### Setting the lattice parameter a of VSnS4 (Cmmm) by pressure

For VSnS4 (Cmmm), I searched for the pressure that gives a lattice parameter a of 7.9441 Å, within 0.0070 Å. The runs used PBEsol in VASP 6.6.1. The runs are limited to 0, 1, 2 and 3 GPa.

I started at 2 GPa. That gives 7.9629 Å. Right now the value is too high. Since pressure usually shortens the lattice parameters, I moved to 3 GPa. The value there is 7.9280 Å. The target of 7.9441 Å lies between the results for 2 GPa and 3 GPa. These two are neighbouring settings. Neither result is within the tolerance. The closer one is 3 GPa, with 7.9280 Å. A straight line between the two results would reach the target at about 2.5 GPa.